The aim was to find the biaxial strain in the (0001) plane that brings the elastic constant C33 of ScGaN2 (R-3m) to 416 GPa, within 2 GPa. The calculations used PBEsol in Quantum ESPRESSO. Only the settings -0.5, 0, +0.5 and +1 % can be computed.

At -0.5 %, the first calculation gave 441 GPa.

The search began at an extreme setting. That run gave a value above the target. All remaining candidates therefore lie on one side. The next run, at +0.5 %, gives 417 GPa. This meets the tolerance. In total, the search required two runs.